Among 10 crystals of space group I4mm, the search looks for a formation energy of -2.55 eV/atom, within 0.10 eV/atom. Each candidate is calculated in turn with PBEsol in SIESTA 5.4.2. The mean atomic mass of each candidate is already known:

| candidate | mean atomic mass (u) |
|---|---|
| CuAg2Mo2 | 94 |
| ZrHf3CN3 | 85 |
| ZrW3Si7Ge | 76 |
| Ca3NbAlO7 | 29 |
| Y2Sc4AlN7 | 34 |
| FeCoPt | 103 |
| Y2Sc4InN7 | 41 |
| LaAl3Pt | 83 |
| NbWO5 | 51 |
| Y2Sc4GaN7 | 38 |

Among crystals of space group I4mm, a higher mean atomic mass has mostly gone with a higher formation energy in earlier results, and the choice follows this. CuAg2Mo2 is run first and yields 0.40 eV/atom. Too high. Next comes Ca3NbAlO7, with a lower mean atomic mass of 29 u, giving -3.19 eV/atom. On a straight line through the last two points, the target lies near a mean atomic mass of 41 u. Y2Sc4InN7 (41 u) is nearest and yields -1.88 eV/atom. A straight line through the last two results puts the target at a mean atomic mass of about 35 u. Of those left, Y2Sc4AlN7 comes nearest (34 u) and gives -2.02 eV/atom. After four runs, the search stops without a result. The results so far and the rule behind the search put the mean atomic mass of the wanted crystal between 29 u and 34 u. No untried candidate lies in that range. The closest result was Y2Sc4AlN7, with -2.02 eV/atom.